Here we look for the pressure at which the mean nearest-neighbour distance of TiSnPb2O6 (P4/mmm) equals 2.108 Å, within 0.002 Å, based on PBEsol calculations in VASP. Runs are available only at the following settings: 0, 3, 6, 9 and 12 GPa.

A first run at 0 GPa yields 2.139 Å. The value so far is too high. Since pressure usually brings the atoms closer together, the next setting to try is 3 GPa, and it gives 2.127 Å. The last two runs, joined by a straight line, give an estimate of about 7.7 GPa. The next run therefore goes to 9 GPa, the nearest available setting, giving 2.107 Å. This result is close enough to the target of 2.108 Å, and the search stops after three runs.